**PbTe (rock salt): finding the isotropic strain that gives a chosen width of the top valence band**

For PbTe (rock salt) I wanted the isotropic strain at which the width of the top valence band reaches 2.19 eV, within 0.03 eV. I searched for it with PBE calculations in the unnamed plane-wave code. The available settings are -3, -2, -1, -0.5, 0, +0.5, +1, +2, +2.5 and +3 %. No runs are possible between or beyond these values.

The first run, at 0 %, gave 2.52 eV. The result lies above the target, but one run says nothing about the direction, so I added a run at -0.5 %. That gave 2.60 eV.

The last two runs put the target at about +2.06 % on a straight line. At +2 %, the nearest available setting, I got 2.20 eV. Since this lies within the tolerance, no further runs were needed. The search took three runs in total.

I collect all the runs from this section in the following table, in the order in which they were made.

| strain (%) | top valence band width (eV) |
|---|---|
| 0 | 2.52 |
| -0.5 | 2.60 |
| 2 | 2.20 |